Adjusting number of layers to reach a target electron affinity for PbSe (Cmcm)

Goal: an electron affinity of 3.680 eV for PbSe (Cmcm), within 0.020 eV, by adjusting the number of layers. All runs use rev-vdW-DF2 in VASP 6.6.1. The workflow only runs at a fixed set of settings, so I can choose among 1, 2, 3 and 4 layers and no other values.

The run at 4 layers comes first and gives 3.738 eV. Because the first run, at the end of the range, gave a value that was too high, I could only move in one direction. I chose 3 layers and obtained 3.670 eV. The value is within the tolerance, which completes the search in two runs.